### Minimum direct gap across crystals of three elements: searching for a target value

Out of 11 crystals of three elements, the goal is one with a minimum direct gap of 4.1 eV, within 0.2 eV. Candidates are calculated one after another with WC in SIESTA 5.4.2. Before these calculations, the structures had been relaxed with a different method, HSE06. Here are the candidates with their mean atomic mass, which is known beforehand.

```
candidate  structure  mean atomic mass (u)
TaNO          P2_1/c                    70
Pb7Se2S5        C2/m                   126
Ag2SO3        P2_1/c                    49
Ba3Lu2O6      I4/mmm                    78
LaLuSe3         Pnma                   110
CaTiO3        I4/mcm                    27
VTlF8           Amm2                    41
Mg2PN3        Cmc2_1                    20
GaAgTe2        I-42d                   108
Ba2ZrO4       I4/mmm                    61
BaTiO3          Amm2                    47
```

Among crystals of three elements, a higher mean atomic mass has mostly gone together with a smaller minimum direct gap in earlier results, and we can use that to pick candidates.

First up is GaAgTe2, with a minimum direct gap of 0.3 eV. We are below the target, so I chose Mg2PN3, which has a lower mean atomic mass (20 u). The calculation gives 4.4 eV. A straight line through the last two results puts the target at a mean atomic mass of about 26 u. Of the remaining candidates, CaTiO3 comes nearest (27 u), and it gives 2.3 eV. Here is where things stand after three runs: no match. The rule we searched by, together with what the runs gave, puts the mean atomic mass of the wanted crystal somewhere from 20 u to 27 u. None of the remaining untried candidates sits in that range. Of everything computed, Mg2PN3 came nearest, with 4.4 eV.